# Target Young's modulus of Ti3Co3Si2Ge (P-62m): search over the share of Co replaced by Pt

The aim is to find the share of Co replaced by Pt at which the Young's modulus of Ti3Co3Si2Ge (P-62m) reaches 203.57 GPa within 3.00 GPa. Each run uses PET-OMat-S in UPET 0.3.1. Only the settings 0, 33.3, 66.7 and 100 % are available for calculation.

The first run, at 33.3 %, gives 212.53 GPa.

The result is above the target. A second run at 100 % is needed to find the direction. It gives 168.49 GPa.

The target lies between the results at 33.3 % and 100 %. The next run is at 66.7 %, between the two, and gives 204.63 GPa.

The target is met within the tolerance. The search ends with this run.

Interpolating between the runs, the exact target of 203.57 GPa lies at about 67.7 %.

All runs described above are collected in the following table in chronological order.

```
share replaced (%)  Young's modulus (GPa)
33.3                               212.53
100                                168.49
66.7                               204.63
```